At what biaxial strain in the (0001) plane is the volume per atom of ScInN2 (R-3m) equal to 12.17 Å³, within 0.04 Å³? We settle this with LAK calculations in VASP. Keep in mind that the runs are limited to -2, -1, 0, +1 and +2 %.

We start at −2 % and get 11.98 Å³. So far the result is too low. We know that stretching a crystal usually gives it more volume. That points us to 0 %, and this run gives 12.34 Å³. Drawing a straight line through the last two results, we expect the target at about −0.9 %. At −1 %, the nearest setting we can use, the result is 12.16 Å³. This is within the tolerance, and no further runs are needed.